The study seeks the pressure at which AlB3N4 (Pmm2) has a minimum direct gap of 2.73 eV, within 0.01 eV. We run RPBE+D3 in GPAW to find it. Before these calculations, we relax the crystal structures with PBE+D3(BJ). Runs are available at 0, 1.5, 3 and 4.5 GPa and at no other setting.

The search begins at 0 GPa, which gives 2.81 eV.

The opening run at the edge of the range returns a value above the target. That leaves settings on one side only, and 3 GPa comes next, with a result of 2.67 eV.

The last two runs define a straight line that hits the target at about 1.7 GPa. We calculate at the nearest available setting, 1.5 GPa, which gives 2.73 eV.

With this the search reaches 2.73 eV within the tolerance and stops.

The following table records all runs of this study in the sequence in which we perform them.

```
pressure (GPa)  minimum direct gap (eV)
0                                  2.81
3                                  2.67
1.5                                2.73
```